# The biaxial strain in the (001) plane at which MgCd2HgSe4 (I-42m) reaches a target in-plane stress

At which biaxial strain in the (001) plane does the in-plane stress of MgCd2HgSe4 (I-42m) reach 0.78 GPa, within 0.09 GPa? PET-MAD-S 1.6 calculations in UPET answer this. The set of possible settings consists of -2.4, -1.2, +1.2 and +2.4 % and nothing in between.

We start at -2.4 % and obtain -1.03 GPa.
We know that more stretching needs more tensile stress. With the current value too low, this points to +1.2 %, which yields 0.50 GPa.
Through the last two results, a straight line hits the target near +1.9 %. At +2.4 %, the nearest setting we can use, we get 0.96 GPa.
The target 0.78 GPa lies between the results for +1.2 % and +2.4 %, which are neighbouring settings, but neither result falls within the tolerance. The closest is +2.4 %, with 0.96 GPa. A straight line between the two results reaches the target at about +1.9 %.